Finding the biaxial strain in the (010) plane at which the minimum direct gap of La2Ti2O7 (Cmc2_1) is 2.892 eV, within 0.007 eV, took several PBEsol calculations in Quantum ESPRESSO 7.5, which I describe below. The settings open to us are -1.5, -1, -0.5 and 0 %, and no other values can be run.

At −0.5 %, the first calculation came out at 2.942 eV.

The value was too high. A single run says nothing about the direction, so the second run went to −1 %, where the result was 2.909 eV.

The change was in the right direction, only too small, so I moved further to −1.5 %. That gave 2.873 eV.

The search ended without a match. The target of 2.892 eV lies between the results for the neighbouring settings −1.5 % and −1 %, but neither comes within the tolerance. −1 % is the closer one, giving 2.909 eV. Interpolating linearly between the two, the target would be reached at about −1.24 %.